The aim is to find the share of Mg replaced by Ca at which the maximum zone-centre vibration frequency of Mg4CdO5 (Immm) reaches 544 cm⁻¹, within 5 cm⁻¹. Calculations with MACE-MPA-0 in MACE 0.3.16 answer this. Calculations could be carried out at 25, 50, 75 and 100 % and at no other settings.

The starting point is 75 %. It gives 530 cm⁻¹. The value is too low. A single run cannot show the trend, so we also run at 100 %. That gives 482 cm⁻¹.

Reversing direction, we run at 50 %. It returns 544 cm⁻¹. The tolerance is met, and the search stops after three runs.

For reference, every run from this screening is given below. The rows follow the order of execution.

| share replaced (%) | max. vibration at Γ (cm⁻¹) |
|---|---|
| 75 | 530 |
| 100 | 482 |
| 50 | 544 |